Finding the share of Si replaced by Ge that gives Si3N4 (Fd-3m) the wanted band gap

Goal: find the share of Si replaced by Ge at which the band gap of Si3N4 (Fd-3m) is 1.8 eV, give or take 0.1 eV. The calculations are done with PBE in Quantum ESPRESSO 7.5. Only a fixed set of settings is available for runs, namely 0, 33.3, 50, 83.3 and 100 %.

The first result, at 83.3 %, is 2.1 eV. The value is too high, but one run does not show the direction. We try 33.3 % next and get 3.0 eV. The last two runs, joined by a straight line, point to about 100 %. So we take 100 %, the closest available setting, which gives 1.9 eV. The target of 1.8 eV is met within the tolerance, and the search ends here.